Task: find the strain along [001] under uniaxial stress at which the band gap of Zn2SeS (P-4m2) reaches 3.215 eV, within 0.006 eV. We answer this with PBE0@PBE calculations in GPAW. Before these calculations, the structures were relaxed with a different method, PBE. The available settings are -1.2, 0, +1.2 and +2.4 %. No other values can be used.

First we calculate at +2.4 %. This gives 3.178 eV.

The first run used the setting at one end of the range, and its value is too low. Only settings on one side are left. The next run uses +1.2 %. It gives 3.219 eV. This lies within the tolerance. The search took two runs.